This section concerns the strain along [110] under uniaxial stress needed for the band gap of PbS (rock salt) to reach 0.24 eV, within a tolerance of 0.01 eV. I ran PBE calculations in VASP at successive settings. Calculations can be carried out only at the following settings: 0, +1.5, +3 and +4.5 %.

The first run, at 0 %, gave 0.50 eV. Starting from an extreme setting gave a value that was too high. With every remaining setting on one side, +3 % was tried next, and the result was 0.33 eV. A straight line through the last two runs reaches the target at about +4.6 %. The nearest available setting is +4.5 %, which gave 0.24 eV. With this value inside the tolerance, I stopped the search after three runs in total.